Among 9 films that contain indium, one with a surface energy of 0.994 J/m² ± 0.020 J/m² is to be found. SevenNet-0 calculations in SevenNet 0.13.0 are made for one candidate at a time.

Values of mean nearest-neighbour distance, known for each candidate from previous calculations, are summarised in the following table.

| candidate | crystal structure | film | mean nearest-neighbour distance (Å) |
|---|---|---|---|
| AlInAs2(11-20) | R3m | 10.4 Å | 2.509 |
| InAs(110) | zinc blende | 10.9 Å | 2.664 |
| YScAlInN4(010) | Cm | 7.0 Å | 1.977 |
| In4CuAg(100) | I422 | 6.8 Å | 2.770 |
| In5AsP4(100) | Imm2 | 6.4 Å | 2.564 |
| GaIn4As5(100) | Imm2 | 4.3 Å | 2.575 |
| InNi2Sb(100) | Pmn2_1 | 5.8 Å | 2.550 |
| ScGa2InO6(10-10) | P-3m1 | 11.5 Å | 1.980 |
| Al2Ga2InAs2P3(010) | Cm | 8.0 Å | 2.388 |

Among films that contain indium, a larger mean nearest-neighbour distance has mostly been found together with a lower surface energy in earlier results. The choice of the next candidate was guided by this.

1. First, In4CuAg(100) is tried, giving 0.386 J/m².
2. The value lies below the target, and a candidate with a smaller mean nearest-neighbour distance is taken: ScGa2InO6(10-10) (1.980 Å), which gives 0.878 J/m².
3. The result is below the target. YScAlInN4(010), whose mean nearest-neighbour distance is smaller (1.977 Å), is calculated next, and 0.992 J/m² is obtained.

Since the result lies within the tolerance of the target, the search among the crystals is ended here, after three runs.